Among 11 crystals with the cubic Laves structure, a crystal is sought whose bulk modulus is 104 GPa, within 6 GPa. Each candidate is calculated in turn with r2SCAN, using VASP.

The table below lists the volume per atom for each candidate, taken from earlier calculations.

| candidate | volume per atom (Å³) |
|---|---|
| KAs2 | 23.9 |
| MgW2 | 18.0 |
| CsP2 | 24.4 |
| TaV2 | 15.0 |
| V2W | 14.1 |
| CaNi2 | 15.1 |
| CaPt2 | 18.7 |
| CsBi2 | 38.7 |
| CaPd2 | 18.9 |
| LaAl2 | 22.3 |
| ZrMo2 | 18.3 |

Within crystals with the cubic Laves structure, earlier data show that crystals with a larger volume per atom mostly have a lower bulk modulus. This is used to direct the search. Starting with CsBi2, the result is 31 GPa. This is too low, so a crystal with a smaller volume per atom is taken next: CsP2, whose volume per atom is 24.4 Å³. It gives 46 GPa. Since the result is too low, CaPt2 is chosen next for its smaller volume per atom of 18.7 Å³. The result is 148 GPa. Drawing a straight line through the two latest results gives a volume per atom of about 21.2 Å³. LaAl2, with 22.3 Å³, is closest among those left and yields 70 GPa. A linear estimate places the target at a volume per atom of about 20.7 Å³. Among the remaining candidates, CaPd2 is nearest with 18.9 Å³, and its result is 105 GPa. With the target at 104 GPa, this result is close enough, and the search concludes with this crystal.